For Si3Ge5 (P3m1), we seek the pressure that brings the lattice parameter a to 3.9496 Å, allowing a deviation of 0.0020 Å. The values come from VASP 6.6.1 calculations with TPSS. Calculations are available at 0, 0.5, 1, 1.5 and 2 GPa and at no other settings.

At 0 GPa, the starting point, the result is 3.9711 Å. It is known that pressure usually shortens the lattice parameters. Given a value that is too high, the search turns to 1 GPa, where the result is 3.9536 Å.

Since the value moved towards the target without getting there, 1.5 GPa, further in the same direction, is tried next and gives 3.9453 Å. Both 1 GPa and 1.5 GPa, adjacent in the list of settings, give results on opposite sides of the target of 3.9496 Å, and neither is close enough. The nearer is 1 GPa, with 3.9536 Å. Interpolating linearly between them gives about 1.24 GPa.